Which of 12 crystals that contain cobalt reaches a Debye temperature of 366 K, within 10 K? PET-OMat-S calculations in UPET test one candidate at a time.

The mean atomic mass of each candidate is already known:

```
candidate           mean atomic mass (u)
CoNi2Ge6 (I4/mmm)                     68
MnFe2Co2 (C2/m)                       57
ZrCo6SiGe5 (P6mm)                     64
CoAu3 (Cu3Au type)                   162
Al5Co2Ru3 (C2/m)                      56
CoRuSi2 (P2_1)                        54
HfTiCo4Si4 (Cmmm)                     57
CoNi12PdPt2 (Fmm2)                    79
CoAuTe4 (P2_1/c)                     128
Co7Rh (Fmmm)                          64
VCo4Mo (C2/m)                         64
Co3Ni5Si3Ge (Pm)                      52
```

Since a higher mean atomic mass has mostly meant a lower Debye temperature for crystals that contain cobalt in earlier results, the next candidate is picked by its mean atomic mass.

First up is Co3Ni5Si3Ge, at 465 K. To come down, the next choice is CoNi12PdPt2, whose mean atomic mass of 79 u is higher. It gives 372 K. This crystal is the one the search was looking for.